### Searching among cadmium-doped crystals for a chosen substitution energy

The search here runs through 9 cadmium-doped crystals, looking for a substitution energy of 3.9 eV within 0.1 eV. Each candidate is calculated in turn with PET-OMat-S, using UPET. Each candidate's distance to the site's neighbours has been calculated before, and the values are listed below.

| candidate | crystal structure | defect | mean distance to neighbours (Å) |
|---|---|---|---|
| NbN | NiAs type | Cd-doped, cell of 36 atoms | 2.3538 |
| GaPt5P | P4/mmm | Cd-doped, cell of 28 atoms | 2.8731 |
| Al10WMo | P312 | Cd-doped, cell of 48 atoms | 2.8399 |
| Al2GaSb3 | P3m1 | Cd-doped, cell of 24 atoms | 2.7955 |
| MgSe | zinc blende | Cd-doped, cell of 54 atoms | 2.6758 |
| CaLiSn | P-6m2 | Cd-doped, cell of 36 atoms | 2.9089 |
| ZnSnAs2 | I-42d | Cd-doped, cell of 32 atoms | 2.6460 |
| AlCl3 | – | Cd-doped, sheet, cell of 32 atoms | 2.6272 |
| SrTiO3 | I4/mcm | Cd-doped, cell of 40 atoms | 2.1739 |

A useful pattern holds for cadmium-doped crystals in earlier results: a larger distance to the site's neighbours mostly comes with a lower substitution energy.

The search starts with Cd-doped Al10WMo, which gives 1.4 eV.

Below the target, then. Next in line is Cd-doped ZnSnAs2, chosen for its smaller distance to the site's neighbours of 2.6460 Å, and it gives 0.3 eV.

The result for Cd-doped ZnSnAs2 moved away from the target, against the rule of thumb, so distance to the site's neighbours is not all that counts. The search goes on. To bring the value up, a crystal with a smaller distance to the site's neighbours is chosen: Cd-doped NbN, at 2.3538 Å. It gives 3.8 eV.

That matches the target of 3.9 eV, so this crystal is the one sought.